## A search over the share of Hg replaced by Cd for a target Young's modulus in HgSe (zinc blende)

Here I looked for the share of Hg replaced by Cd that gives HgSe (zinc blende) a Young's modulus of 30.82 GPa, allowing a deviation of 0.50 GPa. All runs used WC in SIESTA 5.4.2. Keep in mind that we can only run the calculations at 0, 25, 50, 75 and 100 %, so the answer has to be one of those settings.

Starting at 50 %, the value is 33.04 GPa. This is above the target. With only one point it is not clear in which direction to move, so I tried 25 % next, which gives 32.53 GPa. The value moved toward the target, though not far enough. Going further, to 0 %, gives 30.66 GPa. That meets the target: at 0 % the value is 30.66 GPa, close enough to 30.82 GPa. It took three runs in all. An interpolation between the runs puts exactly 30.82 GPa at about 2.1 %.

Below are all the runs described above, listed in the order I made them.

| share replaced (%) | Young's modulus (GPa) |
|---|---|
| 50 | 33.04 |
| 25 | 32.53 |
| 0 | 30.66 |